Among 12 films that contain oxygen, one with an electron affinity of 1.6 eV within 0.1 eV is sought. Each candidate is calculated separately using PBEsol in VASP. The following table gives the band gap of every candidate. These values come from earlier calculations.

| candidate | crystal structure | film | band gap (eV) |
|---|---|---|---|
| SnO2(10-10) | P3_121 | 10.6 Å | 1.258 |
| Li2PdO2(010) | Immm | 7.6 Å | 0.945 |
| Si2N2O(110) | Cmc2_1 | 4.7 Å | 3.383 |
| AlAsN2O(010) | Cc | 5.8 Å | 1.784 |
| KLaC2O6(010) | Cm | 10.4 Å | 4.118 |
| LiBeBO3(010) | P-1 | 4.0 Å | 4.344 |
| LaYO3(11-20) | P3m1 | 5.7 Å | 2.565 |
| ScGaO3(11-20) | R3c | 10.3 Å | 3.158 |
| Si4AsN3O2(110) | – | 9 Å, As at the surface | 0.867 |
| AlGaCu2O4(10-10) | P-3m1 | 12.6 Å | 0.970 |
| LuNbO4(110) | I4_1/amd | 5.0 Å | 3.703 |
| SrCa3O4(11-20) | R-3m | 8.6 Å | 1.994 |

For films that contain oxygen, earlier results indicate that the electron affinity is mostly smaller when the band gap is larger. This rule guided the next choice.

The first calculation is for AlGaCu2O4(10-10) and gives 4.1 eV.

The value exceeds the target. Next is ScGaO3(11-20), whose band gap is larger, at 3.158 eV. The result is 3.8 eV.

Because the result is too high, LiBeBO3(010) is calculated next, as its band gap of 4.344 eV is larger. It gives 1.6 eV.

This crystal is therefore the one that was looked for.